Question: at which biaxial strain in the (001) plane does the minimum direct gap of ScTaO4 (Cmmm) reach 4.91 eV, within 0.01 eV? Calculations with PBE0 in VASP 6.6.1 are used to answer it. Structural relaxation was done in advance, with PBE. The settings at which a run can be performed are -3.6, -2.4, -1.2 and 0 %, and no intermediate values are available.

Starting point: 0 %, with a result of 4.82 eV. Because the starting setting lies at the edge of the range and its result is too low, the remaining settings all lie on one side. Of these, -1.2 % is run next and yields 4.85 eV. Fitting a straight line to the last two results puts the target near -3.6 %. The run is made at -3.6 %, the nearest available setting, and gives 4.92 eV. This is within the tolerance of the target, and the search stops after three runs.

Below, the complete sequence of runs is given as a table, from first to last.

| strain (%) | minimum direct gap (eV) |
|---|---|
| 0 | 4.82 |
| -1.2 | 4.85 |
| -3.6 | 4.92 |